We sought the thickness of a hydrogen-capped film with (110) faces at which the band gap of SiC (zinc blende) reached 2.338 eV to within 0.040 eV, using PBEsol calculations in VASP. Only the settings 6.2, 9.2, 12.3 and 15.4 Å were accessible to the calculations.

At 15.4 Å, the first result was 1.554 eV. Because the first run, at an extreme setting, already gave a value that was too low, the search could only move in one direction. 9.2 Å came next and gave 1.901 eV. Moving further in the same direction, we ran at 6.2 Å and obtained 2.334 eV. It was within the tolerance, so the search stopped there.